Picking a crystal by its mean nearest-neighbour distance from crystals of three elements

The task is to find, among 10 crystals of three elements, a crystal whose mean nearest-neighbour distance is 2.5383 Å within 0.0300 Å. I run PBEsol in VASP for one candidate after another.

For each candidate I already have the mean atomic mass, shown in the table below.

```
candidate	structure	mean atomic mass (u)
ZnCuO2	P-4m2	40.23
ZrSi5N8	R-3m	24.55
ScTlS2	P6_3/mmc	78.36
CrPbO4	Cmmm	53.87
MnGe3S4	Pmmm	50.13
Ga3AsP2	P-3m1	57.67
MgBi2O6	Cmmm	59.81
YNi2P2	I4/mmm	53.65
Nb3P2C	R32	58.78
Ta2Si3Ge	C2	86.46
```

I choose the candidates using a trend from earlier results: among crystals of three elements, the mean nearest-neighbour distance is mostly larger where the mean atomic mass is higher.

My first calculation is for Nb3P2C, which gives 2.4133 Å.

The result is below the target. I therefore choose MgBi2O6, with a higher mean atomic mass of 59.81 u, and get 2.0813 Å.

This does not follow the rule of thumb: the result for MgBi2O6 is further from the target. So mean atomic mass is not everything, and the search goes on. I need a higher value, so I go to a crystal with a higher mean atomic mass. For Ta2Si3Ge, with 86.46 u, I get 2.5566 Å.

This is the crystal I was looking for, so the search ends after three runs.